# Screening films that contain germanium for a target ionisation energy

Which of 11 films that contain germanium has an ionisation energy of 4.46 eV, within 0.07 eV? We calculate the ionisation energy one candidate at a time with r2SCAN in VASP 6.6.1. Earlier calculations give the band gap of each candidate:

| candidate | crystal structure | film | band gap (eV) |
|---|---|---|---|
| CdGeAs2(110) | I-42d | 12.6 Å | 0.8 |
| SiGeN2O(010) | Cc | 8.5 Å | 2.8 |
| ZrGeO4(101) | I4_1/a | 8.8 Å | 3.9 |
| BaLi2GeS4(100) | I-42m | 10.0 Å | 2.7 |
| Ga2GeS(110) | I-42d | 4.0 Å | 1.7 |
| Si2Ge2SnC(11-20) | P3m1 | 7.6 Å | 0.2 |
| SiGe2Sn(110) | I-42d | 4.2 Å, H-capped | 2.2 |
| SiGe(110) | zinc blende | 7.8 Å, H-capped | 1.5 |
| SiGe5(010) | Imm2 | 12.1 Å, H-capped | 1.1 |
| Ge2BiSbTe5(010) | Cm | 12.1 Å | 0.7 |
| GeSnSe2(110) | Cmc2_1 | 12.5 Å | 1.3 |

The choice is guided by earlier results for films that contain germanium: those with a larger band gap mostly have a higher ionisation energy.

First, SiGe2Sn(110) is calculated: 5.08 eV. The value is too high. SiGe(110), with a smaller band gap (1.5 eV), gives 4.70 eV. From a straight line through the last two points, the target lies at a band gap near 1.1 eV. We calculate SiGe5(010) (1.1 eV) and obtain 4.48 eV. This crystal is the one sought, and the search ends.